# The biaxial strain in its plane at which MoO3 (single layer) reaches a target electron affinity

The aim is to find the biaxial strain in its plane at which the electron affinity of MoO3 (single layer) reaches 6.80 eV, to within 0.02 eV. The electron affinity is calculated with PBE in ABINIT. The structures used had previously been relaxed with PBEsol. Calculations are available only at the following settings: -1.2, 0, +1.2 and +2.4 %.

At +1.2 %, the first run yields 6.69 eV.

Too low so far. To find out which way to move, a second run is made at 0 %, and it yields 6.80 eV.

That is close enough to 6.80 eV, and no further runs are made. In total two runs were needed.